The question was which biaxial strain in the (0001) plane brings the density of CaLiGaAs2 (P3m1) to 4.25 g/cm³, give or take 0.01 g/cm³. I answered it with PBE runs in CP2K 2026.2. Keep in mind that the settings are limited to -3.6, -2.4, -1.2 and 0 %.

The starting point was -2.4 %, which gave 4.18 g/cm³. The value is too low. From physics, stretching a crystal usually lowers its density. So the next run uses -3.6 %. The result is 4.25 g/cm³. This lies within the tolerance of the target. The search took two runs.